Runs with RPBE in VASP determine at which volume per atom the pressure of Sc (Pm-3m) comes to -1.1 GPa, within 0.4 GPa. The settings open to calculation are 24.289, 26.497, 27.602, 28.706, 29.81 and 30.914 Å³, and no others.

A first run at 24.289 Å³ yields 5.0 GPa. So far the result is too high, and because a smaller volume means a higher pressure, the search moves to 27.602 Å³: 0.0 GPa. A straight line through the last two runs reaches the target at about 28.3 Å³. The nearest available setting, 28.706 Å³, gives -1.2 GPa. The result is within the tolerance, and the search stops.